For MgZnO2 (P3m1), a uniaxial stress of −3.5 GPa is wanted, within 0.3 GPa. The strain along [11-20] under uniaxial stress that gives it is found from PBEsol calculations in SIESTA 5.4.2. Calculations can be carried out at -3, -1.5, +1.5 and +3 %, and at no other settings.

A first run at −1.5 % gives −1.6 GPa. −3 % is chosen next. The reason is that the current value is too high and more stretching needs more tensile stress. The run at −3 % gives −3.4 GPa. This meets the target: −3.4 GPa at −3 %. The total is two runs.